This section determines the biaxial strain in the (11-20) plane that brings the density of MgSnN2 (R3m) to 5.065 g/cm³, to within 0.010 g/cm³, using LDA as implemented in SIESTA. Calculations are available only at the settings 0, +1, +2 and +3 %.

Starting at +1 %, the calculation produces 4.991 g/cm³. At this stage the value was too low. It is known that stretching a crystal usually lowers its density. The search therefore turned to 0 %, and the result was 5.059 g/cm³. That result is within the tolerance, and the search is complete after two runs.